# Finding the share of Bi replaced by Sc at which Bi2SeO2 (I4/mmm) reaches a target density

At which share of Bi replaced by Sc does the density of Bi2SeO2 (I4/mmm) come to 4.31 g/cm³, within 0.20 g/cm³? This was determined from PBE calculations in the unnamed plane-wave code. Within this study, runs can be made at 0, 25, 50, 75 and 100 % and at no other setting.

A first calculation at 0 % results in 9.17 g/cm³. 50 % was tried next, because the first run, made at the end of the range of settings, gave a value that was too high and left candidates on one side only. It gave 6.96 g/cm³.

Because the previous step did not go far enough, the next run was at 75 %. It gives 5.80 g/cm³. That step was correct in direction but too short. At 100 %, further on, the result is 4.44 g/cm³. The result agrees with the target of 4.31 g/cm³ within the tolerance, so the search stopped here.

Below, each run discussed in this section is listed in the sequence in which it was made.

```
share replaced (%)  density (g/cm³)
0                              9.17
50                             6.96
75                             5.80
100                            4.44
```